**Tuning the lattice parameter a of HfRuSn2O6 (P4/mmm) by pressure**

The pressure that brings the lattice parameter a of HfRuSn2O6 (P4/mmm) to 3.9039 Å ± 0.0050 Å is sought, using PBEsol in VASP. Only the following settings are available for runs: 0, 4, 8 and 16 GPa.

Starting at 0 GPa gives 3.9975 Å. The current value is too high, and pressure usually shortens the lattice parameters. The search therefore moves to 8 GPa. The result there is 3.9460 Å. A straight-line estimate gives about 14.5 GPa. The nearest setting, 16 GPa, yields 3.9022 Å. That meets the target within the tolerance. The search stops here after three runs.